The task was to find the thickness of a hydrogen-capped film with (110) faces that brought the minimum direct gap of SiC (zinc blende) to 3.493 eV, within 0.060 eV. Each run was a GLLB-SC calculation done in GPAW. Before these calculations, the crystal structures had been relaxed with PBEsol. We could only run calculations at 4.6, 6.2, 7.7 and 9.2 Å, so we limited the search to these settings.

We started at 6.2 Å and got 4.116 eV. We were above the target and did not yet know the direction, so we tested 9.2 Å. The result was 3.470 eV. Since this was close enough to the target of 3.493 eV, no further runs were needed.